Which of 10 antimony-doped crystals has a substitution energy of 7.2 eV, to within 0.3 eV? To answer this, the substitution energy is calculated with PET-OMat-S in UPET for one candidate at a time. The table below lists the change in volume per atom of each candidate, taken from earlier calculations.

```
candidate   crystal structure                                                                defect  change in volume (%)
RuTe2                    Pa-3                                            Sb-doped, cell of 24 atoms                 5.691
Ga2TeSe2               I4_1md                                            Sb-doped, cell of 30 atoms                -0.163
SiSn                      R3m                                            Sb-doped, cell of 30 atoms                 0.414
Zn5HgSe3S3               P3m1                                            Sb-doped, cell of 36 atoms                 2.022
SiGe4Sn3                 P3m1                                            Sb-doped, cell of 32 atoms                 2.238
ReMoTe2S2                Imm2                                            Sb-doped, cell of 24 atoms                 6.873
Ni3Sn2S2                 R-3m                                            Sb-doped, cell of 28 atoms                 0.027
MgZnO2                   R-3m  Sb-doped, −1.6% biaxial strain in the (0001) plane, cell of 28 atoms                 3.795
ZrSiS                  P4/nmm                                            Sb-doped, cell of 24 atoms                 2.526
SiO2                 P4_2/mnm                                            Sb-doped, cell of 24 atoms                 6.995
```

Previous results for antimony-doped crystals indicate that the substitution energy is mostly higher where the change in volume per atom is larger. This relation informs the selection.

1. For Sb-doped Zn5HgSe3S3, the first candidate, the calculation yields 1.9 eV.
2. This result is too low, so a crystal with a larger change in volume per atom is taken next: Sb-doped SiO2, with a change in volume per atom of 6.995 %. It gives 7.2 eV.

This crystal thus satisfies the criterion, and the search ends here.